Search over biaxial strain in the (0001) plane for a given volume per atom of Ti4AlN3 (P6_3/mmc)

Which biaxial strain in the (0001) plane brings the volume per atom of Ti4AlN3 (P6_3/mmc) to 11.52 Å³, within 0.02 Å³? Calculations with PBEsol, done in Quantum ESPRESSO 7.5, settle this. Only the settings 0, +1, +2 and +3 % can be computed.

The search starts at 0 %. The result is 11.05 Å³. The value so far is too low. Since stretching a crystal usually gives it more volume, the next setting is +2 %. It gives 11.37 Å³. The last two runs define a straight line. It meets the target near +2.9 %. The closest setting is +3 %, which gives 11.53 Å³. This matches 11.52 Å³ within the tolerance. The search stops after three runs.